We search 14 crystals that contain cadmium for a formation energy of -1.3141 eV/atom, allowing 0.0500 eV/atom. The formation energy of each candidate is computed separately with r2SCAN in the unnamed plane-wave code.

Below is the mean nearest-neighbour distance of each candidate, as obtained in earlier calculations.

```
candidate    structure  mean nearest-neighbour distance (Å)
CaMgCdO3          C2/m                                2.130
Mg2CdHg3S6          Cm                                2.497
Ti12TlCd2Sn      P-6m2                                2.911
Cd3HgTeS3           Cm                                2.585
Cd5Se4S            R3m                                2.621
CdCuO2            P3m1                                2.011
Zn4CdSe2S3         R3m                                2.373
ZnCdTe2            R3m                                2.698
Cd4HgS5           Imm2                                2.546
ZnCdSiS4          Imma                                2.364
CdAg2SnTe3S         Cc                                2.622
CdSO3           P2_1/m                                1.689
CdHg3Te4         P-43m                                2.843
Cd3Br2Cl2F2       Fmmm                                2.378
```

The choice is guided by earlier results for crystals that contain cadmium: where the mean nearest-neighbour distance is larger, the formation energy is mostly higher as well.

First, Cd4HgS5: the result is -0.7043 eV/atom. To bring the value down, the next candidate has a smaller mean nearest-neighbour distance. This is ZnCdSiS4 at 2.364 Å, giving -0.6435 eV/atom. The result for ZnCdSiS4 moved away from the target, against the rule of thumb, so the mean nearest-neighbour distance is not all that counts. The search continues. Since the value is above the target, we turn to CdCuO2, with a smaller mean nearest-neighbour distance of 2.011 Å. It returns -0.7340 eV/atom. Too high. The next choice is CdSO3, whose mean nearest-neighbour distance of 1.689 Å is smaller, and its result is -1.3111 eV/atom. This is within the tolerance, so this crystal is the one sought.